Tuning the band gap of GaTe (single layer) by biaxial strain in its plane

The task in this entry is to find the biaxial strain in its plane at which the band gap of GaTe (single layer) comes to 1.472 eV, with a tolerance of 0.010 eV. I use LDA in CP2K 2026.2. For this question I am restricted to runs at 0, +0.8, +1.6 and +2.4 %.

A first calculation at 0 % yields 1.509 eV. The first run used a setting at one end of the available range, and its result was too high. Only the settings on one side of it are left, so I run +0.8 % next. It gives 1.447 eV. No available setting meets the target. The neighbouring settings 0 % and +0.8 % give results on either side of 1.472 eV, and neither is close enough. I report +0.8 % as the closest, with 1.447 eV, and estimate by linear interpolation that the target would be reached at about +0.48 %.